## Searching crystals that contain sodium for a given mean nearest-neighbour distance

Among 11 crystals that contain sodium I want to find one with a mean nearest-neighbour distance of 2.9705 Å, within 0.0400 Å. The mean nearest-neighbour distance is computed with PET-OMAD-S in UPET 0.3.1 for one candidate after another.

The following table gives the mean atomic mass of the candidates, which is known beforehand.

| candidate | structure | mean atomic mass (u) |
|---|---|---|
| Na4MgCu | I422 | 30.0 |
| Na3IO | Pm-3m | 42.4 |
| KNaMg2As2 | P4mm | 43.4 |
| NaSnN | P6_3mc | 51.9 |
| NaZn2 | P6/mmm | 51.2 |
| NaCo2CuO4 | C2/m | 33.5 |
| NaPb3 | Cu3Au type | 161.1 |
| NaAgO | I4/mmm | 49.0 |
| NaSbTe2 | R-3m | 100.0 |
| NaNbO3 | P4mm | 32.8 |
| NaSn2As2 | R-3m | 82.1 |

Among crystals that contain sodium, a higher mean atomic mass has mostly gone with a larger mean nearest-neighbour distance in earlier results, so I let that steer the search.

I start with NaAgO, whose mean nearest-neighbour distance comes out at 2.1438 Å.

That is too low, so I turn to a crystal with a higher mean atomic mass: NaSbTe2, at 100.0 u. It gives 3.1057 Å.

A linear estimate from the last two runs gives a mean atomic mass of about 92.8 u. The closest candidate still available is NaSn2As2, at 82.1 u, and it comes out at 2.7627 Å.

After three runs, I have to stop the search here. From the results so far and the rule that guided it, the crystal I want should have a mean atomic mass between 82.1 u and 100.0 u, but none of the candidates I have not yet tried falls in that range. The closest I came was NaSbTe2, with 3.1057 Å.